**How the strain along [0001] under uniaxial stress sets the volume per atom of MoSiC2 (P3m1)**

For MoSiC2 (P3m1), we look for the strain along [0001] under uniaxial stress that brings the volume per atom to 11.675 Å³, allowing a tolerance of 0.010 Å³. Each run is a PET-OMat-S calculation in UPET 0.3.1. For this question, results are available only for -1.5, 0, +1.5 and +3 %.

We start with 0 % and obtain 11.624 Å³.

The result is too low. Physics helps with the next choice here: stretching a crystal usually gives it more volume. Following this, we move to +1.5 %, which gives 11.680 Å³.

That lies close enough to the target of 11.675 Å³, and the search is complete after two runs.